# Search among crystals that contain silicon for a given volume per atom

Task: among 13 crystals that contain silicon, find one with a volume per atom of 25.7 Å³, within 0.3 Å³. Method: GFN1-xTB. Program: tblite. One candidate per run.

For every candidate, the mean atomic mass is known in advance. It is listed below.

```
candidate   structure  mean atomic mass (u)
Si4GeSn3         Cmm2                 67.64
Si3Ge7             Cm                 59.27
Si2GeSn            Cm                 61.88
Si3Ge5Sn2        Imm2                 68.48
TaSi5Ge3C3         Cm                 47.94
Si5Sn          Cmc2_1                 43.19
Si5Ge2Sn          R3m                 50.55
Si3Ge5SnPb         P1                 77.33
Si7Ge8Sn           Cm                 56.02
Si7Sn             R3m                 39.41
Si10SnC            Pm                 34.30
Si2GeSn5           Cm                 90.29
Si5Sn7             Pm                 80.95
```

For crystals that contain silicon, earlier results link mean atomic mass and volume per atom. A higher mean atomic mass mostly comes with a larger volume per atom. The choice below follows this.

The search starts with Si5Sn. Result: 24.8 Å³. Too low. So the next candidate has a higher mean atomic mass. This is TaSi5Ge3C3, at 47.94 u. Result: 15.9 Å³. TaSi5Ge3C3 moved the value away from the target, against the rule of thumb. The mean atomic mass alone does not decide the result. The search continues. Since the value is too low, we look for a higher mean atomic mass. Si2GeSn5, at 90.29 u, gives 29.1 Å³. A straight line through the last two results puts the target at a mean atomic mass of about 79.38 u. Of the candidates left, Si5Sn7 comes nearest with 80.95 u, and it gives 27.8 Å³. A linear estimate places the target near a mean atomic mass of 65.86 u. The next candidate is Si4GeSn3 (67.64 u), the closest of those remaining, with a result of 25.7 Å³. It meets the target of 25.7 Å³ within the tolerance. The search stops after five runs.